Here there are 12 crystals that contain indium, and the goal is the one whose mean nearest-neighbour distance comes to 2.90 Å, within 0.03 Å. Each candidate is calculated separately with MACE-MPA-0, using MACE.

For every candidate the mean atomic mass is already known, and here it is:

| candidate | mean atomic mass (u) |
|---|---|
| AlInAg2O4 (P-31m) | 53 |
| InAlN2 (P-4m2) | 42 |
| InAgBi2 (P-6m2) | 160 |
| InCuAu2 (Pmmm) | 143 |
| GaInCdS4 (P222) | 61 |
| InF3 (ReO3 type) | 43 |
| InS (rock salt) | 73 |
| Sc3GaIn2N6 (R3) | 43 |
| InAgTeSe (I2_12_12_1) | 107 |
| LiInSe2 (I4_1/amd) | 70 |
| In3CoNi2 (Cmmm) | 87 |
| In3AsP2 (P3m1) | 80 |

What guides the choice is a trend in earlier results for crystals that contain indium: where the mean atomic mass is higher, the mean nearest-neighbour distance is mostly larger too.

1. Beginning with InAlN2, we get a mean nearest-neighbour distance of 1.98 Å.
2. We're below the target, so we pick InCuAu2, whose mean atomic mass of 143 u is higher. That gives 2.90 Å.

So this is the crystal we were looking for.